**Locating a chosen density of states near the Fermi level within films that contain titanium**

To find which of 11 films that contain titanium has a density of states near the Fermi level of 1.134 states/eV per atom within 0.030 states/eV per atom, I calculated the candidates one by one with LDA in GPAW. Each candidate's mean nearest-neighbour distance was already available from earlier calculations. I list them here.

```
candidate       crystal structure                     film  mean nearest-neighbour distance (Å)
TiSi(010)                    Pnma                    5.4 Å                               2.4166
TiN(001)                rock salt                    6.3 Å                               2.0288
ZrTiSi3Ge(100)                 C2                    6.5 Å                               2.5314
TiMo(010)                    Cmmm                   11.5 Å                               2.6120
ZrTiSi2(010)               Pmc2_1                    5.1 Å                               2.4888
TiSi2(001)                   Cmcm                    8.8 Å                               2.4474
Ti2W7(001)                      –  14 Å, Ti at the surface                               2.6852
TiTaAl4(010)                 Amm2                    7.7 Å                               2.7075
TiO(10-10)                  P-62m                   15.6 Å                               1.9872
Ti2Ag(001)                 I4/mmm                   11.8 Å                               2.7885
TiNbGa2(110)                 Pmmm                    4.5 Å                               2.7664
```

In earlier results for films that contain titanium, the ones whose mean nearest-neighbour distance is larger mostly have a density of states near the Fermi level that is higher. This trend, which I apply only within films that contain titanium, guided the choice. For the first candidate, TiO(10-10), the calculation gives 0.431 states/eV per atom. Because this is too low, I picked ZrTiSi2(010) next, with a larger mean nearest-neighbour distance (2.4888 Å). The calculation yields 1.148 states/eV per atom. With this result, the crystal meets the target value 1.134 states/eV per atom, and no further candidates were needed.